Finding the share of O replaced by S that gives PbO (Pbcm) a target volume per atom

The target here is a volume per atom of 21.175 Å³ for PbO (Pbcm), accepted within 0.600 Å³. Runs at different values of the share of O replaced by S are calculated with rVV10 in the unnamed plane-wave code until one meets it. No run can be made at settings other than 0, 25, 50, 75 and 100 %.

At 50 %, the first calculation gives 25.087 Å³. That is higher than needed. To find out which way to go, a second run is made at 0 %, with the result 19.968 Å³.

With the target between the values found at 0 % and 50 %, the search continues at 25 %, in between. The result is 22.974 Å³. No available setting meets the tolerance. The neighbouring settings 0 % and 25 % give results on either side of 21.175 Å³, and of the two, 0 % comes closest with 19.968 Å³. Interpolating linearly between them places the target near 10 %.